Screening crystals that contain vanadium by density of states near the Fermi level

This memo tracks a search through 11 crystals that contain vanadium for a density of states near the Fermi level of 0.45 states/eV per atom, within 0.04 states/eV per atom. Each candidate is run separately with LDA in CP2K. All structures used here come from an earlier relaxation with r2SCAN.

Here is the known mean atomic mass for every candidate.

| candidate | structure | mean atomic mass (u) |
|---|---|---|
| RbLaV2O6 | Fm-3m | 42.2 |
| Ti2VMoN2 | Imm2 | 45.1 |
| ZrVC2 | R-3m | 41.5 |
| V3Ge | P6_3/mmc | 56.4 |
| V3Pb | P6_3/mmc | 90.0 |
| V5Sn | Cmmm | 62.2 |
| V5Si | Cmmm | 47.1 |
| V3Co | Pm-3n | 52.9 |
| V3Si | P6_3/mmc | 45.2 |
| Ti4VN5 | Immm | 31.2 |
| VNi2 | Immm | 56.1 |

For crystals that contain vanadium, earlier results point to a trend: the mean atomic mass and the density of states near the Fermi level mostly rise together. So a higher mean atomic mass suggests a higher density of states near the Fermi level, and we pick accordingly.

1. For the first candidate, V3Pb, the density of states near the Fermi level is 1.41 states/eV per atom.
2. That is too high, so we move to a crystal with a lower mean atomic mass: VNi2, at 56.1 u. It gives 0.87 states/eV per atom.
3. The result is above target, so a lower mean atomic mass is called for. ZrVC2 has 41.5 u and comes out at 0.45 states/eV per atom.

That matches the target of 0.45 states/eV per atom, and the search ends with this crystal.